Screening crystals that contain potassium for a target elastic constant C11

In this protocol the elastic constant C11 of 15 crystals that contain potassium is calculated one crystal after the other with SevenNet-l3i5 in SevenNet until one of them reaches 96.14 GPa within 10.00 GPa. The table below gives, for each candidate, the formation energy obtained in earlier calculations.

```
candidate          formation energy (eV/atom)
KNaTa2O6 (P4/mmm)                       −2.65
KBe2BCl2O3 (R32)                        −2.38
KLaSn2O6 (P4/mmm)                       −2.12
K3SbO3 (I-43m)                          −1.55
KLi2AsO4 (I-42m)                        −1.82
KNa2AsO4 (I-42m)                        −1.73
KSiB12 (P4/mmm)                          0.18
KBiO2 (R-3m)                            −1.31
KTlCl2 (P-3m1)                          −1.52
CsKHCl (P4mm)                           −1.05
RbKMg2F6 (Fm-3m)                        −3.31
KLaHf2O6 (P4/mmm)                       −3.30
K2Ge2CS (P3m1)                           0.04
K3Ta2NbO9 (P-3m1)                       −2.59
KCuCl2 (P4/mmm)                         −0.91
```

The choice of candidate follows a trend seen in earlier results for crystals that contain potassium: where the formation energy is higher, the elastic constant C11 is mostly lower.

We begin with KTlCl2, and the calculation gives 22.70 GPa. Because the last result is too low, we move to KBe2BCl2O3, whose formation energy of −2.38 eV/atom is lower. The calculation yields 156.95 GPa. The straight line through the last two results hits the target near −1.99 eV/atom in formation energy. Of the crystals left, KLaSn2O6 is nearest, with −2.12 eV/atom. It comes out at 268.16 GPa. With KLaSn2O6 the value moved in the wrong direction, so the formation energy alone does not decide the result. Nevertheless, the search is continued. Since the result lies above the target, we turn to a crystal with a higher formation energy, namely KNa2AsO4 at −1.73 eV/atom. It gives 90.36 GPa. With this value inside the tolerance, the crystal sought has been found, and the search ends after four runs.